Candidates from a set of 12 crystals of space group Cm are calculated one at a time with r2SCAN in VASP 6.6.1, until one shows a volume per atom of 32.561 Å³ within 0.500 Å³. Each candidate's mean atomic mass, known in advance, appears in the table below.

```
candidate     mean atomic mass (u)
Mg6SbAs3                     49.24
TaNb5CN2                     76.17
Bi3SbTe3Se3                 136.84
Al4In2P5N                    42.20
KPTeH2O3                     30.96
In2AsP                       83.88
HfGeSn2N4                    68.07
Al2Ga3InAs5P                 65.29
MgCd5SeS5                    68.80
Hg5SeS4                     121.02
MgSiO3                       20.08
Mg10Al3Tl                    37.74
```

Among crystals of space group Cm, a higher mean atomic mass mostly goes with a larger volume per atom in earlier results. We use this trend to choose the next candidate.

The search begins with HfGeSn2N4, which yields 15.390 Å³.

Since the result is too low, the next candidate has a higher mean atomic mass. For Bi3SbTe3Se3 (136.84 u), we obtain 32.757 Å³.

This crystal meets the requirement, and no further candidates need checking.